### Finding the share of Al replaced by In that sets the Poisson's ratio of AlP (zinc blende)

The Poisson's ratio of AlP (zinc blende) should come to 0.2760, give or take 0.0030. We vary the share of Al replaced by In and compute the Poisson's ratio with SevenNet-0 in SevenNet. Calculations exist for 0, 25, 50, 75 and 100 % and for no other settings.

First run: 50 %, giving 0.3100.

Above target. With only one run the direction is unclear, so we test 75 %, which gives 0.2968.

Still short of the target. We go on to 100 %, which gives 0.2742.

This lies within the tolerance of the target. The search took three runs.